For AlCuTe2 (single layer), the strain along the line at right angles to a shortest lattice vector under uniaxial stress giving an electron affinity of 3.10 eV within 0.03 eV is located with HSEsol calculations in VASP. Prior to these calculations, the structures had been relaxed with PBEsol. Results can be obtained at 0, +1.5, +3 and +6 % and at no intermediate or additional settings.

The first run, at +6 %, gives 3.78 eV. A result above the target was obtained at the very first setting, which lay at one end of the range. Only one direction was therefore left open, and +3 % was run next, giving 3.44 eV. The linear estimate based on the last two runs is 0.0 %. Taking the nearest available setting, 0 %, yields 3.12 eV. The target of 3.10 eV is thus met within the tolerance, and the search is concluded after three runs.

A complete list of the runs, in chronological order, is given below.

```
strain (%)  electron affinity (eV)
6                             3.78
3                             3.44
0                             3.12
```